Using r2SCAN in VASP, candidates from 11 crystals that contain yttrium are calculated one after another to find a longitudinal speed of sound of 4.5 km/s, within 0.2 km/s.

The table below lists the mean atomic mass, already known, for each candidate.

```
candidate   structure  mean atomic mass (u)
YSn3       Cu3Au type                111.26
Y3TlC           Pm-3m                 96.62
YP          rock salt                 59.94
YB6             Pm-3m                 21.97
YSc2AlN4         R-3m                 32.73
YSc2N3          P-3m1                 36.81
Y2C3N6           C2/m                 27.08
YSc2InN4         R-3m                 43.71
YZrHf2           Pmm2                134.28
Y2Se3            Immm                 82.95
YScAlN3          P3m1                 33.81
```

The choice draws on earlier results for crystals that contain yttrium: those with a higher mean atomic mass mostly show a lower longitudinal speed of sound.

A first calculation, for YB6, yields a longitudinal speed of sound of 8.9 km/s.

The value lies above the target, so the search turns to a higher mean atomic mass and takes Y3TlC, at 96.62 u. This gives 5.1 km/s.

A straight line through the last two results puts the target at a mean atomic mass of about 108.41 u. Of those left, YSn3 comes nearest (111.26 u), and it gives 3.5 km/s.

No remaining candidate has a mean atomic mass between 96.62 u and 111.26 u, which is where the results so far and the guiding rule put the wanted crystal. The search therefore ends without finding it. The nearest value was 5.1 km/s, obtained for Y3TlC.